## Setting the lattice parameter c of AlB2As3 (P-3m1) by adjusting the pressure

Using VASP at the PBE+D3(BJ) level, I search for the pressure that brings the lattice parameter c of AlB2As3 (P-3m1) to 19.5366 Å, with a tolerance of 0.0100 Å. Only the settings 0, 0.5, 1 and 1.5 GPa could be computed, so the answer has to be chosen from among them.

A first calculation at 0 GPa results in 19.7822 Å. At this point my result was too high. It is known that pressure usually shortens the lattice parameters, so the next setting I chose was 0.5 GPa, and it yielded 19.6936 Å. From a linear estimate based on the last two runs, I expect the target near 1.39 GPa. I run the closest available setting, 1.5 GPa, and obtain 19.5430 Å. This is close enough to 19.5366 Å to meet the tolerance, and I stopped there.